The task is to find a crystal with a maximum zone-centre phonon frequency without LO shift of 856.14 cm⁻¹, within 30.00 cm⁻¹, among 12 crystals of space group Pmmm. The maximum zone-centre phonon frequency without LO shift of each candidate is computed separately with PBEsol in the unnamed plane-wave code. From earlier calculations, the candidates have the following mean nearest-neighbour distance:

| candidate | mean nearest-neighbour distance (Å) |
|---|---|
| Lu2FeCoC2 | 1.99 |
| Al4CoNi2Rh | 2.48 |
| Hf3GeO8 | 2.01 |
| Cu2AuPd6Sn3 | 2.75 |
| Ca3SnSe4 | 2.94 |
| Y3Sc4InN8 | 2.31 |
| ZrTa3C4 | 2.23 |
| NiAuPd4Sn2 | 2.77 |
| MnZnNiRh | 2.53 |
| NiCuPd4Sn2 | 2.68 |
| TiTaSi2 | 2.58 |
| In2CuAg | 2.87 |

For crystals of space group Pmmm, earlier results indicate that the maximum zone-centre phonon frequency without LO shift is mostly lower where the mean nearest-neighbour distance is larger. The choice of candidates follows this trend.

The first candidate is NiCuPd4Sn2. Its maximum zone-centre phonon frequency without LO shift comes out as 223.05 cm⁻¹.

The result is below target, so a smaller mean nearest-neighbour distance is called for. Lu2FeCoC2 has 1.99 Å and comes out at 871.70 cm⁻¹.

The result meets the target of 856.14 cm⁻¹, so this is the crystal that was looked for.